This experiment searches 14 crystals of space group P-6m2 for a mean nearest-neighbour distance of 1.94 Å, with a tolerance of 0.05 Å. The mean nearest-neighbour distance of each candidate is obtained separately with PBE in VASP.

For each candidate the mean atomic mass is known in advance. The table gives these values.

```
candidate	mean atomic mass (u)
ZrMo2N3	54.19
TaWBC	96.90
Y5GaN6	49.86
Li6AsP	18.44
W5MoN6	91.60
FePt9	181.16
BaSrZr2Te6	117.30
TaNbCo12Mo2	73.31
NiRu2Mo	89.20
Cs3IBr2	114.24
Ti4PdSi	54.33
Zr3Mn3Sn2	84.49
CrFeC2	32.97
Li2VZnO4	24.27
```

For crystals of space group P-6m2, previous results show that the mean nearest-neighbour distance is mostly larger where the mean atomic mass is higher. The next candidate is chosen with this in mind.

W5MoN6 is calculated first, giving a mean nearest-neighbour distance of 2.19 Å.

This is too high, so a crystal with a lower mean atomic mass is taken next: TaNbCo12Mo2, with 73.31 u. It gives 2.49 Å.

For TaNbCo12Mo2 the value moved in the wrong direction. The mean atomic mass is thus not the only factor, and further candidates are calculated. Since the value lies above the target, Li2VZnO4 is chosen for its lower mean atomic mass of 24.27 u. Its result is 1.91 Å.

This crystal is therefore the one sought, and no further candidates are examined.